Density of AuHgSn8 (C222) as a function of strain along [100] under uniaxial stress

For AuHgSn8 (C222), which strain along [100] under uniaxial stress gives a density of 8.148 g/cm³? Within 0.004 g/cm³ is close enough. Calculations with PBE in VASP 6.6.1 will tell. Bear in mind that the runs are limited to -1.6, -0.8, 0, +0.8 and +1.6 %.

The first run is at +0.8 %. It gives 8.171 g/cm³. So far the value is too high. Since stretching a crystal usually lowers its density, the search moves to +1.6 %. The result is 8.147 g/cm³. The result falls within the tolerance. No further runs are needed.